For PbTiO3 (Amm2) we set out to find the biaxial strain in the (100) plane at which its mean nearest-neighbour distance reaches 1.9971 Å, within 0.0008 Å, by calculation with MACE-MPA-0 in MACE 0.3.16. Our runs are restricted to -3, -2, -1 and 0 %, which means any answer must come from among these points.

The first run, at 0 %, gave 1.9859 Å. After the first run, made at an extreme of the range, came out too low, the direction of the search was fixed, and the following run at -1 % produced 1.9913 Å. Following a straight line through the previous two results, we expected to meet the target at about -2.1 %. The closest available setting, -2 %, gave 1.9968 Å. The result matches the target of 1.9971 Å within the tolerance, and with three runs made the search was finished.